**Screening of crystals that contain magnesium for a target bulk modulus**

Which of 14 crystals that contain magnesium has a bulk modulus of 34.03 GPa, within 6.00 GPa, is determined by calculating the bulk modulus for one candidate at a time with MACE-MPA-0+D3(BJ) in MACE 0.3.16. Values of mean nearest-neighbour distance from earlier calculations are available for all candidates. They are given below.

\begin{tabular}{lrr}
\hline
candidate & structure & mean nearest-neighbour distance (Å) \\
\hline
Mg3ZnSi4As8 & P1 & 2.4114 \\
MgZnIn4O8 & F-43m & 2.0768 \\
MgSiO3 & R32 & 1.8424 \\
MgZn4O5 & C2/m & 2.1303 \\
MgZnCdSe3 & P3m1 & 2.5284 \\
Mg2Cd4Te5Se & Cm & 2.7371 \\
Li2Mg2CO & R3m & 2.1460 \\
Mg2ZnCdO4 & R3m & 2.1548 \\
Mg2SiGeO6 & Cm & 1.8179 \\
Mg2Cd4SeS5 & P3m1 & 2.5044 \\
MgHgO2 & R-3m & 2.0270 \\
MgZnCl4 & C2/m & 2.4810 \\
MgSn5O6 & Pmm2 & 2.1501 \\
Mg2ZnCdSe2S2 & C2/m & 2.6070 \\
\hline
\end{tabular}

Among crystals that contain magnesium, a larger mean nearest-neighbour distance has mostly gone with a lower bulk modulus in earlier results. The choice of candidate is guided by this.

A value of 159.22 GPa is calculated for the first candidate, Mg2SiGeO6. With the result too high, Mg3ZnSi4As8 is calculated next, as its mean nearest-neighbour distance of 2.4114 Å is larger. The value obtained is 70.37 GPa. A linear estimate from the last two results places the target at a mean nearest-neighbour distance near 2.6541 Å. The closest remaining candidate is Mg2ZnCdSe2S2, at 2.6070 Å, which yields 74.09 GPa. A step away from the target is seen for Mg2ZnCdSe2S2, against the rule of thumb. The mean nearest-neighbour distance is thus not all that matters. The search is resumed. As the last value lies above the target, Mg2Cd4Te5Se, with a larger mean nearest-neighbour distance of 2.7371 Å, follows. It yields 38.88 GPa. This result is close enough to 34.03 GPa, and the crystal is taken as the one sought. In total, four runs were made.